# Looking for a target lattice parameter a among crystals of space group P-43m

Take 14 crystals of space group P-43m. We're looking for a lattice parameter a of 6.0573 Å, to within 0.0400 Å. We compute one candidate at a time, with PBE+D4 in CP2K 2026.2.

First, the mean atomic mass. We already have it for all of them:

| candidate | mean atomic mass (u) |
|---|---|
| Hg4Te3Se | 158.02 |
| Hg4TeSe3 | 145.86 |
| AlGa3Sb4 | 90.40 |
| Cd4Se3S | 89.83 |
| Al3BAs4 | 48.93 |
| AlGa3P4 | 45.01 |
| Zn4S3O | 46.71 |
| Cd4SeS3 | 78.10 |
| Ga4AsP3 | 55.84 |
| Al3GaP4 | 34.32 |
| NaSrIn3P4 | 64.33 |
| NaCaIn3P4 | 59.05 |
| Zn4Te3O | 82.54 |
| Zn4Se3O | 64.30 |

Earlier results for crystals of space group P-43m show a pattern. Those with a higher mean atomic mass mostly have a larger lattice parameter a. We use that to pick the next candidate.

For Al3GaP4, the lattice parameter a is 5.4515 Å. That's our starting point. Below target. Next is Cd4Se3S, whose mean atomic mass is higher, at 89.83 u. We get 6.0816 Å. Good. This is the crystal we wanted.